At what biaxial strain in the (100) plane does the strain normal to the plane of Ba2HfTiO6 (Amm2) reach 0.692 %, within 0.100 %? We answer this with PBEsol calculations in VASP. Runs are limited to -2.4, -1.2, +1.2 and +2.4 %, and no intermediate settings are available.

The first run, at +1.2 %, gives -0.703 %.

So far the value is too low. It is known that a crystal that is stretched in a plane usually gets thinner across it. The search therefore moves to -1.2 %, which gives 0.717 %. The target value is thus reached within the tolerance, and the search ends at this point.